This search covers 11 crystals that contain gallium. The target is a minimum direct gap of 0.31 eV, within 0.02 eV, calculated with optB88-vdW in VASP for one candidate at a time. Before these calculations, the structures were relaxed with PBE+D3(BJ), which is not the method used here.

The following table lists the mean atomic mass of each candidate, which is already known.

| candidate | mean atomic mass (u) |
|---|---|
| GaCuCl4 (P2/m) | 46 |
| Ga8TeSe7 (P3m1) | 77 |
| Ga4Se3S (P3m1) | 68 |
| GaInS2 (P6_3mc) | 62 |
| GaInS2 (P-3m1) | 62 |
| Ga2SeS (P-3m1) | 63 |
| GaInSe2 (P6_3mc) | 86 |
| Ga2TeSe (P3m1) | 87 |
| Ga7InSe8 (P3m1) | 77 |
| Ga3InSe2S2 (P3m1) | 68 |
| GaInS2 (R3m) | 62 |

Earlier results for crystals that contain gallium show that those with a higher mean atomic mass mostly have a smaller minimum direct gap. This guides the choice of candidates.

1. For the first candidate, GaInS2 (R3m), the minimum direct gap is found to be 0.86 eV.
2. The value lies above the target. The next candidate has a higher mean atomic mass: Ga2TeSe, at 87 u, which gives 0.29 eV.

This crystal is the one sought, and the search ends here.